This brief records a search for the thickness of a film with (100) faces that brings the electron affinity of Ag3AsS4 (Pmn2_1) to 3.798 eV, to within 0.030 eV, using BLYP+D3 as implemented in SIESTA. The geometries were not optimised in these runs but taken from relaxations performed with HSE06. The admissible settings are limited to 3.9, 7.7, 11.6 and 15.5 Å.

The search begins at 15.5 Å, which gives 4.154 eV. An extreme setting was used for the first run, and the resulting value exceeded the target. The remaining settings all lie on one side of it. Of these, 7.7 Å came next and gave 3.785 eV. The value is sufficiently close to the target of 3.798 eV, and the search is complete after two runs.